## Finding the thickness of a film with (001) faces that gives MoSi2 (I4/mmm) a chosen work function

Using LDA in VASP 6.6.1, we vary the thickness of a film with (001) faces for MoSi2 (I4/mmm) until its work function comes to 4.607 eV, within 0.002 eV. The set of possible settings is limited to 3.9, 7.8, 11.7 and 15.6 Å.

We start at 15.6 Å and obtain 4.622 eV. An extreme setting was used first, and the result was too high. The remaining candidates all lie on one side of it. Next is 7.8 Å, with a result of 4.606 eV. This result is close enough to 4.607 eV, so we stop here.